# Search over pressure for a set mean nearest-neighbour distance of Sc2O3 (R-3c)

Search for the pressure that brings the mean nearest-neighbour distance of Sc2O3 (R-3c) to 2.0757 Å, within 0.0010 Å, using rigid-ion Morse calculations in LAMMPS 22 Jul 2025. Possible settings for the runs: 0, 2, 4 and 6 GPa only.

At 4 GPa the result is 2.0721 Å.

The result is too low, and pressure usually brings the atoms closer together. Moved to 2 GPa accordingly, which gives 2.0782 Å. Between 2 GPa and 4 GPa there is no further setting, and the target of 2.0757 Å sits between them. Neither result is within tolerance. Nearest: 2 GPa, giving 2.0782 Å. Interpolating linearly gives about 2.8 GPa.